For ZnGeN2 (R3m), the question is which biaxial strain in the (0001) plane yields an in-plane stress of 5.133 GPa, within 0.600 GPa. The answer is sought through PBEsol calculations performed with Quantum ESPRESSO 7.5. Calculations are available only at the following settings: -1.6, -0.8, +0.8 and +1.6 %.

The first run, at -0.8 %, gives -2.970 GPa. At this stage the result is too low. It is known that more stretching needs more tensile stress. The search therefore moves to +0.8 %, where the value is 2.808 GPa. A straight line through the last two runs reaches the target at about +1.44 %. The nearest available setting, +1.6 %, gives 5.489 GPa. The value is sufficiently close to the target of 5.133 GPa, and the search is complete after three runs.

The table below lists all runs described above, in the order in which they were carried out.

| strain (%) | in-plane stress (GPa) |
|---|---|
| -0.8 | -2.970 |
| 0.8 | 2.808 |
| 1.6 | 5.489 |